**Finding a target refractive index among crystals that contain calcium**

The task: among 10 crystals that contain calcium, find one with a refractive index of 2.22, within 0.02. Each candidate is calculated in turn with LDA in VASP. Earlier calculations give the minimum direct gap of each candidate. The table lists them.

```
candidate  structure  minimum direct gap (eV)
Ba2CaMoO6       I4/m                    2.298
SrCaZr2O6       Imm2                    3.687
Ca2MgO3        P-3m1                    4.499
Ca2ZrPbO6     P4/mmm                    2.616
Ba2CaWO6        I4/m                    2.933
CaSe       rock salt                    2.704
CaZnSeS         P3m1                    1.760
CaF2        fluorite                    7.638
CaClF         P4/nmm                    5.334
Ca5ZnO6        P-3m1                    3.564
```

Among crystals that contain calcium, a larger minimum direct gap mostly goes with a lower refractive index. Earlier results show this. We use it to pick the next candidate. The search begins with CaZnSeS. It gives 2.33. Too high. We move to a larger minimum direct gap and pick Ca2ZrPbO6 (2.616 eV). The result is 2.19. Linear estimate: minimum direct gap near 2.433 eV. Of the remaining crystals, Ba2CaMoO6 is closest (2.298 eV). The calculation gives 2.22. It meets the tolerance. This crystal is the answer, found after three runs.